**Selecting among crystals that contain lead by mean nearest-neighbour distance**

The task is to find which of 8 crystals that contain lead has a mean nearest-neighbour distance of 2.9913 Å, within 0.0200 Å. The mean nearest-neighbour distance is computed with LDA in VASP 6.6.1, one candidate at a time. The candidates and their known mean atomic mass are listed below.

```
candidate      structure  mean atomic mass (u)
HfTiPb2O6           Pmm2                 73.68
SiSnPb2O8           Immm                 57.43
Sn4Pb4Te3SeS4     I4/mmm                118.35
MgZn4PbS6            R3m                 57.12
AlCo2Pb2           P-3m1                111.85
ZnPb2SeS2             Cm                103.81
Cr2WMoPb4O12      I4/mmm                 70.23
Si4PbC5              R3m                 37.96
```

Earlier results for crystals that contain lead show that those with a higher mean atomic mass mostly have a larger mean nearest-neighbour distance. We use this to guide the choice of the next candidate. The calculation for ZnPb2SeS2, our first candidate, returns 2.4819 Å. Too low. We move to a crystal with a higher mean atomic mass, namely Sn4Pb4Te3SeS4 (118.35 u), which gives 2.9840 Å. That result is within the tolerance, so this crystal is the one sought.